### Finding the shear strain between [11-20] and [0001] that gives ZnS (R3m) a target minimum direct gap

For ZnS (R3m) we ask which shear strain between [11-20] and [0001] gives a minimum direct gap of 2.009 eV within 0.004 eV. The answer comes from a series of PBE calculations carried out in CP2K. Only 0, +1.5, +3 and +4.5 % can be chosen as settings for a run.

We begin with +4.5 %, which gives 1.923 eV. With the first run at one end of the range giving too low a value, the search can only continue toward the other end. The next step is +3 %, which yields 1.957 eV. We moved in the right direction, just not far enough. The next run, at +1.5 %, gives 1.988 eV. Drawing a straight line through the last two points, we expect the target at about +0.5 %. At 0 %, the nearest setting we can use, the result is 2.006 eV. This matches the target of 2.009 eV within the tolerance, so the search stops after four runs.